For AlSb (zinc blende), we looked for the thickness of a film with (110) faces at which the ionisation energy was 5.15 eV, give or take 0.01 eV. We ran r2SCAN in VASP 6.6.1 at one setting after another. We restricted ourselves to 4.4, 6.6, 8.8 and 11 Å, because no calculations could be carried out at any other setting.

We began with a run at 4.4 Å, which gave 5.39 eV. We had started at one end of the range, and the result there was already too high. Because no setting lay further out on that side, the search could only continue in the other direction. The next run used 8.8 Å and returned 5.12 eV. We knew the target lay somewhere between 4.4 Å and 8.8 Å. So we ran 6.6 Å, between those two settings, and obtained 5.15 eV. This met the target of 5.15 eV within the tolerance, so we stopped.